## Strain along [010] under uniaxial stress needed for a given density in Ba2Bi2Se3O2 (C2/m)

Which strain along [010] under uniaxial stress gives Ba2Bi2Se3O2 (C2/m) a density of 6.824 g/cm³, within 0.004 g/cm³? Runs with PBEsol in VASP settle it. Runs are possible only at the following settings: -1.5, -0.75, 0, +0.75 and +1.5 %.

The search starts at 0 %, with a result of 6.790 g/cm³. The value so far is too low. Since stretching a crystal usually lowers its density, the next setting is -1.5 %. It gives 6.833 g/cm³. With the target between -1.5 % and 0 %, -0.75 % is tried next. It gives 6.811 g/cm³. The search ends without a match. The target of 6.824 g/cm³ falls between the results for -1.5 % and -0.75 %, which are adjacent settings, and both miss the tolerance. -1.5 % comes closest at 6.833 g/cm³. Linear interpolation puts the target near -1.19 %.